For KLaS2 (R-3m), find the biaxial strain in the (0001) plane that gives a mean nearest-neighbour distance of 2.958 Å, to within 0.002 Å. You compute each setting with PBEsol+D3(BJ) in GPAW 26.7.0. For this task, you pick your runs from 0, +1.5, +3 and +4.5 % and from nothing else.

The search begins at 0 %, which gives 2.930 Å. The current value is too low. From physics we know that stretching a crystal usually moves its atoms apart, so +1.5 % is the sensible next choice. It yields 2.944 Å. From a linear estimate, the target lies at about +3.0 %. You run the nearest setting, +3 %, which gives 2.959 Å. That meets the target within the tolerance. The search ends here, after three runs.